A reflectance at 589 nm of 59.8 %, within 0.1 %, was sought for P (R-3m) by varying the biaxial strain in the (0001) plane. All runs were performed with MS-B86bl in VASP. Relaxation of the crystal structures had been carried out with r2SCAN+D3(BJ) before these calculations. Only the values -3, -2, -1 and 0 % can be sampled in the calculations.

The search was begun at -1 %, where 59.5 % was obtained. As the value was too low and the direction of change was not yet known, a second run was made at -3 %. It gave 58.1 %. Since the last step led away from the target, the setting was changed to 0 %, on the other side, yielding 59.8 %. This result is within the tolerance, so the search was concluded.

The calculations described above are collected in the table that follows, in the order in which they were made.

```
strain (%)  reflectance at 589 nm (%)
-1                               59.5
-3                               58.1
0                                59.8
```